**Looking for the biaxial strain in the (001) plane that gives TaAlO4 (I-4m2) the wanted volume per atom**

Goal for TaAlO4 (I-4m2): find the biaxial strain in the (001) plane at which its volume per atom reaches 11.67 Å³, within 0.01 Å³. We calculate this with PBE in VASP. The available settings are limited to -3, -2, -1 and 0 %, and the answer must be sought among these.

Starting point 0 %, result 11.77 Å³.

-2 % is the next setting to try, since the current value is too high and stretching a crystal usually gives it more volume. It comes out at 11.58 Å³.

Drawing a straight line through the last two points puts the target near -1.1 %. So next is -1 %: 11.67 Å³.

That matches 11.67 Å³ within the tolerance. Search finished.

All runs so far, in the order we ran them:

| strain (%) | volume per atom (Å³) |
|---|---|
| 0 | 11.77 |
| -2 | 11.58 |
| -1 | 11.67 |